**Finding a wanted elastic constant C11 among crystals that contain zinc**

My question here is which of 10 crystals that contain zinc reaches an elastic constant C11 of 192.86 GPa, with a tolerance of 8.00 GPa. I answered it by calculating candidates one after another with MACE-MPA-0+D3(BJ) in MACE.

The following table summarises the volume per atom of each candidate, taken from calculations carried out earlier.

```
candidate,volume per atom (Å³)
MnZnPCl (R3m),22.0
Zn3Be2HgS6 (P3m1),18.6
ZnSnTe2 (R3m),31.6
ZnSe (P4/nmm),22.7
Mg2ZnCdO4 (R3m),10.4
Sc2Zn2CdO6 (R3m),13.0
ZnSnSe2 (R3m),26.8
Mg3ZnSi2Sn2O12 (R3),10.2
Zn2Cd2TeSe3 (R3m),27.2
ZnBe3Se3S (R3m),17.7
```

In earlier results for crystals that contain zinc, the volume per atom and the elastic constant C11 have mostly moved in opposite directions, a larger volume per atom going with a lower elastic constant C11. I follow this trend in picking the next candidate.

I began with ZnBe3Se3S, for which the elastic constant C11 comes out as 157.23 GPa. This is too low, so I turned to a crystal with a smaller volume per atom: Sc2Zn2CdO6, whose volume per atom is 13.0 Å³. It gives 195.42 GPa. This crystal is the one sought, and two runs were enough to find it.